The task is to find which of 8 crystals that contain aluminium has a Sommerfeld coefficient of 0.79 mJ/(K²·mol of atoms), within 0.05 mJ/(K²·mol of atoms). The Sommerfeld coefficient is calculated for one candidate at a time with PBEsol+DMFT in w2dynamics. We did not relax the structures with the same method: that step was done with r2SCAN. The calculations assume a paramagnet at 600 K. Earlier calculations have already provided the quasiparticle mass enhancement of these candidates. They are listed here.

```
candidate             mass enhancement
AlPd4 (I4/m)                      1.05
TiAl (P4/mmm)                     1.31
AlGaNi2 (Heusler)                 1.17
TiAlMo2C2 (P6_3/mmc)              1.12
AlGaRh2 (Heusler)                 1.08
Al2Ru (antifluorite)              1.09
TiTaAlW (P4mm)                    1.04
VAl (Cmmm)                        1.33
```

To choose the next candidate, the workflow relies on earlier results for crystals that contain aluminium: in these, a larger quasiparticle mass enhancement mostly comes with a larger Sommerfeld coefficient.

The search begins with TiAlMo2C2, whose Sommerfeld coefficient is 1.24 mJ/(K²·mol of atoms). The target lies below this result, so the search continues with AlPd4, which has a smaller quasiparticle mass enhancement of 1.05. It yields 0.78 mJ/(K²·mol of atoms). That settles it after two runs: this crystal is the one we were looking for.